PdS (P4_2/m): finding the right pressure for a target density

We want the density of PdS (P4_2/m) at 7.2 g/cm³, within 0.1 g/cm³, and need the pressure that gets us there. Method: r2SCAN, program: GPAW. The available settings are limited to 0, 3, 6 and 12 GPa, and the answer must be sought among these.

First run at 0 GPa: 6.6 g/cm³. The value so far is too low. Since pressure raises the density, the next run uses 3 GPa, which gives 6.8 g/cm³.

Good direction, too small a step. Going further to 12 GPa gives 7.2 g/cm³. This falls within the tolerance of the target, and the search ends after three runs.